At which biaxial strain in its plane does ZnCdCl4 (single layer) reach a band gap of 3.943 eV, within 0.010 eV? Runs with PW91 in GPAW 26.7.0 answer this. These calculations start from structures relaxed with PBE. The grid of settings is fixed at 0, +1, +2 and +3 %, so every run has to use one of these.

Starting at +2 %: 3.878 eV.

Result too low, direction unknown. At 0 %: 3.989 eV.

Straight-line estimate: +0.8 %. Next run at +1 %, the nearest available, returns 3.945 eV.

This is within tolerance of the target, so the search ends.